Which of 8 crystals that contain arsenic has a minimum direct gap of 1.616 eV, to within 0.050 eV? To answer this, the minimum direct gap is calculated candidate by candidate with MS2, using GPAW 26.7.0. The structures used here were not relaxed in the present calculations but had previously been relaxed with r2SCAN.

For every candidate the mean atomic mass is known in advance, and it is given in the table below.

```
candidate,mean atomic mass (u)
Al3Ga3As2P4 (Pmm2),47.0
CdSiSbAs (I2_12_12_1),84.3
K4ZnAsP (R3m),46.8
In4AsP3 (Pm),78.4
Al2GaAs3 (P3m1),58.1
AlIn2As3 (Pm),80.2
Al4AsP3 (Amm2),34.5
AlGa2As3 (Imm2),65.2
```

The choice of candidate follows a trend seen in earlier results for crystals that contain arsenic: where the mean atomic mass is higher, the minimum direct gap is mostly smaller.

We begin with In4AsP3, and the calculation gives 0.737 eV. Since the result lies below the target, we turn to a crystal with a lower mean atomic mass, namely Al3Ga3As2P4 at 47.0 u. It gives 1.814 eV. From the last two results on a straight line, the target lies at about 52.8 u in mean atomic mass. The run on Al2GaAs3 (58.1 u) gives 1.599 eV. Since the value falls inside the tolerance, the search ends here with this crystal as the one sought.